### Finding a crystal with a wanted band gap among crystals of space group Fd-3m

This search covers 11 crystals of space group Fd-3m. The aim is a band gap of 1.97 eV, with a tolerance of 0.10 eV, and the band gap is computed with PBEsol in CP2K for one candidate at a time.

For each candidate, the formation energy is known from previous calculations, as listed below.

```
candidate,formation energy (eV/atom)
Y2Ti2O7,-3.439
GeO2,-1.382
Sc2Ti2O7,-3.294
Si2Sb2O7,-1.881
SiO2,-2.647
AgPO3,-1.226
AgNbO3,-1.786
Ti2Sb2O7,-2.179
KSbP2,0.672
CoCu,0.134
La2Ti2O7,-3.338
```

Among crystals of space group Fd-3m, a higher formation energy has mostly gone together with a smaller band gap in earlier results. That trend helps decide which candidate to try next.

1. The search begins with SiO2, with a band gap of 6.57 eV.
2. Since the value is too high, we picked KSbP2, which has a higher formation energy of 0.672 eV/atom. The result is 0.00 eV.
3. A straight line through the last two results puts the target at a formation energy of about -0.323 eV/atom. Of the remaining candidates, CoCu (0.134 eV/atom) comes nearest, and it gives 0.00 eV.
4. That is too low, so the next candidate should have a lower formation energy. We chose AgPO3, whose formation energy is -1.226 eV/atom, and it gives 0.18 eV.
5. The result is below the target, which points to a crystal with a lower formation energy. Next is Ti2Sb2O7 (-2.179 eV/atom), giving 1.91 eV.

This crystal is the one we were looking for, so the search stops here.